Determination of the thickness of a film with (100) faces that gave LiSiNO (Pca2_1) the wanted minimum direct gap

The objective was a minimum direct gap of 3.77 eV (tolerance 0.01 eV) for LiSiNO (Pca2_1), adjusted through the thickness of a film with (100) faces. Runs were done in VASP 6.6.1 with PBEsol. Runs were possible only at 5.2, 7.8, 10.4 and 13 Å.

The search started at 7.8 Å, which gave 3.58 eV. The result fell short of the target, and a single run did not show which way to go. A second run at 10.4 Å gave 3.70 eV. The result moved toward the target without reaching it. The search continued to 13 Å, which gave 3.77 eV. This was within the tolerance, and the search ended after three runs.